Target: an elastic constant C44 of 50 GPa, within 6 GPa, among 10 crystals of space group P-6 that contain nitrogen. Candidates were calculated one by one with PET-MAD-S 1.6 in UPET. The formation energy of each candidate is already known from earlier calculations:

\begin{tabular}{lr}
\hline
candidate & formation energy (eV/atom) \\
\hline
ZrWN2 & -1.07 \\
Ta5VN6 & -1.26 \\
Ge3Sn3P6N2 & 0.06 \\
Ta2NbV3N6 & -1.25 \\
HfWN2 & -1.07 \\
Ta2NbN3 & -1.30 \\
Ge3Sn3P5N3 & 0.36 \\
Ge3Sn3N8 & 0.05 \\
TaNbVN3 & -1.21 \\
TaNb2V3N6 & -1.23 \\
\hline
\end{tabular}

The choice is guided by earlier results for crystals of space group P-6 that contain nitrogen: in these, a higher formation energy usually comes with a lower elastic constant C44.

The first candidate is Ge3Sn3P5N3, with an elastic constant C44 of 22 GPa. Since the value falls short, we chose Ge3Sn3P6N2, with a lower formation energy of 0.06 eV/atom, and obtained 21 GPa. The rule of thumb fails for Ge3Sn3P6N2, whose result moved away from the target. Clearly the formation energy is not the whole story, and the search continues. Since the value falls short, we chose Ge3Sn3N8, with a lower formation energy of 0.05 eV/atom, and obtained 47 GPa. This crystal matches the target of 50 GPa, and the search stops.